Target: a volume per atom of 29.1 Å³, within 0.8 Å³, among 13 crystals that contain gallium. Each candidate is calculated in turn with PBEsol in SIESTA.

Known values of mean atomic mass for all candidates are given in the following table.

```
candidate            structure  mean atomic mass (u)
GaH2F                   P4/mmm                 22.68
GaInSb2                   P3m1                107.02
GaIn3As2N2                  Pm                 74.01
Nb4Zn3Ga6Si3              Pmm2                 66.90
GaPt3               Cu3Au type                163.74
AlGaO3        cubic perovskite                 28.94
Mg2GaCuSe4               I-42m                 62.22
Zn2GaIn3Te8                 C2                111.84
Al2GaSb3                 I-4m2                 81.49
Y6ScGaN8                  R-3m                 47.51
Ga2HgS4                     P1                 66.90
LuGaO3                    Imm2                 58.54
GaAgO2                P6_3/mmc                 52.40
```

Earlier results for crystals that contain gallium show that those with a higher mean atomic mass mostly have a larger volume per atom. This guides the choice of candidates.

Starting with Ga2HgS4 gives a volume per atom of 21.7 Å³.

Since the result falls short, GaInSb2 is chosen for its higher mean atomic mass of 107.02 u. Result: 32.1 Å³.

The next choice follows a straight line through the last two results, which reaches the target at a mean atomic mass near 95.45 u. Nearest remaining is Al2GaSb3 (81.49 u), with 29.4 Å³.

This is the crystal the search was looking for, so it ends here.